**Searching among crystals of space group P-42m for a target Young's modulus**

To find a crystal with a Young's modulus of 78.3 GPa, within 2.0 GPa, among 10 crystals of space group P-42m, the candidates are calculated successively with SevenNet-0 in SevenNet.

For each candidate, the formation energy has been determined in earlier calculations. These values are collected below.

```json
[
  {"candidate": "ZrHf2NbO8", "formation energy (eV/atom)": -3.1625},
  {"candidate": "CaZn6CdS8", "formation energy (eV/atom)": -0.8894},
  {"candidate": "Si5GeSn2", "formation energy (eV/atom)": 0.1018},
  {"candidate": "MgZn6CdS8", "formation energy (eV/atom)": -0.8535},
  {"candidate": "MgZn2CuO4", "formation energy (eV/atom)": -1.4629},
  {"candidate": "In4SbAsP2", "formation energy (eV/atom)": -0.1637},
  {"candidate": "Ga4SbAsP2", "formation energy (eV/atom)": -0.3057},
  {"candidate": "LiAgO", "formation energy (eV/atom)": -0.8652},
  {"candidate": "MgZn2CdO4", "formation energy (eV/atom)": -1.6323},
  {"candidate": "Al4SbAsP2", "formation energy (eV/atom)": -0.4562}
]
```

In earlier results for crystals of space group P-42m, the formation energy and the Young's modulus mostly move in opposite directions, those with a higher formation energy having a lower Young's modulus. This serves as a guide to the choice. The first calculation, for MgZn2CdO4, gives a Young's modulus of 92.6 GPa. Since the value exceeds the target, the next candidate should have a higher formation energy. The choice falls on CaZn6CdS8 (−0.8894 eV/atom), which gives 56.4 GPa. The last two results, joined by a straight line, point to a formation energy of about −1.3388 eV/atom. This is best matched among the remaining candidates by MgZn2CuO4 (−1.4629 eV/atom), for which the value is 76.9 GPa. With this value, the crystal meets the target of 78.3 GPa and the search is complete after three runs.